The target is a volume per atom of 10.35 Å³ for TiVO4 (Pmmm), with a tolerance of 0.01 Å³. The setting varied is biaxial strain in the (001) plane, and each point is calculated with CHGNet 0.3.0 in the chgnet package. Runs are restricted to -1.5, -1, -0.5 and 0 %, with no intermediate settings possible.

Starting from −0.5 % gives 10.44 Å³. Because stretching a crystal usually gives it more volume, a value that is too high points to −1 % as the next setting. That run gives 10.37 Å³.

The last step went the right way but not far enough. Going further, to −1.5 %, gives 10.30 Å³. No setting meets the target. Adjacent settings −1.5 % and −1 % give results on either side of 10.35 Å³, neither within the tolerance. With 10.37 Å³, −1 % is the closer of the two. A linear estimate between them places the target at about −1.14 %.